This search covers 8 crystals that contain lanthanum. The aim is a volume per atom of 27.053 Å³, with a tolerance of 0.500 Å³, and the volume per atom is computed with PET-MAD-S 1.6 in UPET 0.3.1 for one candidate at a time. The candidates and their known mean atomic mass are listed in the table.

| candidate | mean atomic mass (u) |
|---|---|
| LaSi2 (I4_1/amd) | 65 |
| La2Al3Ga3PdPt3 (P3m1) | 105 |
| LaRhO3 (Pnma) | 58 |
| Ba2LaCu3O7 (Pmmm) | 55 |
| LaAl2 (cubic Laves) | 64 |
| La2CdS4 (I-42d) | 74 |
| La2Be3Sb4 (P-6m2) | 88 |
| La2NCl3 (Ibam) | 66 |

Within crystals that contain lanthanum, earlier results link a higher mean atomic mass to a larger volume per atom in most cases. This relation shapes the choice of candidates.

The first candidate is LaSi2, and its volume per atom comes out as 21.517 Å³. That is too low, so the next candidate should have a higher mean atomic mass. We chose La2CdS4, whose mean atomic mass is 74 u, and it gives 23.876 Å³. Drawing a straight line through the last two results, we expect the target at a mean atomic mass of roughly 86 u. La2Be3Sb4, with 88 u, is the nearest remaining candidate and gives 29.707 Å³. After three runs, we stop here without a suitable crystal. To meet the target of 27.053 Å³, the mean atomic mass should lie between 74 u and 88 u, as both our results and the search rule indicate. No remaining candidate has mean atomic mass in that interval. The closest we came was La2Be3Sb4, with 29.707 Å³.